# Search over strain along [100] under uniaxial stress for a given transverse strain in Al2GaIn3Sb6 (Cm)

This section looks for the strain along [100] under uniaxial stress at which the transverse strain of Al2GaIn3Sb6 (Cm) is -0.597 %, within 0.080 %. All runs use SevenNet-l3i5+D3(BJ) in SevenNet. The accessible settings are limited to -2.4, -1.2, +1.2 and +2.4 %, and no intermediate values can be run.

At -1.2 %, the first run gives 0.398 %. So far the result is too high, and a crystal that is stretched in one direction usually shrinks across it. This points to +1.2 % as the next setting, which yields -0.371 %. From a linear estimate through the last two runs, the target lies near +1.9 %. The run at +2.4 %, the closest available, gives -0.749 %. Since +1.2 % and +2.4 % are adjacent settings whose results enclose the target of -0.597 %, no further setting can be tried, and neither result is within the tolerance. The closest value is -0.749 %, from +2.4 %. By linear interpolation, the target would be reached at about +1.9 %.

In order of execution, the runs discussed so far are summarized below.

| strain (%) | transverse strain (%) |
|---|---|
| -1.2 | 0.398 |
| 1.2 | -0.371 |
| 2.4 | -0.749 |